## Matching a target band gap within a set of crystals that contain gallium

15 crystals that contain gallium are candidates. Goal: band gap 0.427 eV within 0.100 eV. The band gap of each is computed in turn with LDA in the unnamed plane-wave code. The table below lists the formation energy of every candidate, taken from earlier calculations.

| candidate | structure | formation energy (eV/atom) |
|---|---|---|
| Ga3InSbP3 | R3m | -0.23 |
| Ga2Au2Se3S | P3m1 | -0.17 |
| Al3Ga3Sb5As | Cm | -0.15 |
| GaIn3Se4 | I-42m | -0.43 |
| ScAlGa2S6 | R3 | -1.13 |
| AlGa2InAsP3 | Cm | -0.37 |
| Ga3BSbP3 | Pmm2 | -0.14 |
| Ga2AsP | R3m | -0.36 |
| Sc3GaInN5 | R3m | -1.40 |
| Sc3GaO6 | R3 | -3.44 |
| AlGa2N3 | P6_3mc | -1.08 |
| AgGaS2 | R3m | -0.44 |
| KNaGa3 | I4/mmm | -0.14 |
| GaAlN2 | Cm | -1.23 |
| GaIn3O6 | R3 | -1.92 |

Among crystals that contain gallium, a higher formation energy mostly goes with a smaller band gap, according to earlier results. The search uses this. The first candidate is Sc3GaInN5, with a band gap of 1.010 eV. A candidate with a higher formation energy should bring the value down. The next one is ScAlGa2S6, whose formation energy is -1.13 eV/atom, and it gives 1.274 eV. The result for ScAlGa2S6 moved away from the target, against the rule of thumb. Formation energy is not all that counts. The search continues. A candidate with a higher formation energy should bring the value down. The next one is AgGaS2, whose formation energy is -0.44 eV/atom, and it gives 0.471 eV. This meets the target. Result: AgGaS2, 0.471 eV, after three runs.